The task is to find, among 10 crystals of four elements, one with a minimum direct gap of 0.745 eV within 0.070 eV. The minimum direct gap is calculated with PBEsol in Quantum ESPRESSO, candidate by candidate. Known formation energy of the candidates, from earlier calculations:

| candidate | formation energy (eV/atom) |
|---|---|
| AlGaAsP (Cm) | -0.42 |
| AlBPN (R3m) | -0.82 |
| Sr2TaBiO6 (R-3) | -2.61 |
| Ca3ZrTi2O9 (P4/mmm) | -3.17 |
| Zr2InAuO6 (Pmm2) | -2.17 |
| Zn4CdSe2S3 (R3m) | -0.70 |
| Sc2GeTe2Se2 (Imm2) | -0.98 |
| GaB2PN2 (Cm) | -0.39 |
| La2YAg3O6 (C2/m) | -2.23 |
| AlGa2BP4 (Pm) | -0.30 |

The choice is guided by earlier results for crystals of four elements: there, a higher formation energy mostly means a smaller minimum direct gap.

We start with GaB2PN2. Its minimum direct gap comes out as 1.136 eV. Above target. The next candidate, AlGa2BP4, has a higher formation energy of -0.30 eV/atom and gives 0.713 eV. This is the crystal that was looked for, and the search ends.